## WSi2 (I4/mmm): setting the density of states near the Fermi level by thickness of a film with (110) faces

Goal: find the thickness of a film with (110) faces at which WSi2 (I4/mmm) has a density of states near the Fermi level of 0.442 states/eV per atom within 0.010 states/eV per atom, using PBEsol calculations in GPAW 26.7.0. At settings other than 6.8, 9.1, 11.3 and 13.6 Å, no runs can be done.

With 11.3 Å as the starting point, the value is 0.475 states/eV per atom.

That is too high, and one run does not show which way to go, so a second run follows at 13.6 Å. It gives 0.444 states/eV per atom. This falls within the tolerance, so the search for 0.442 states/eV per atom ends with two runs.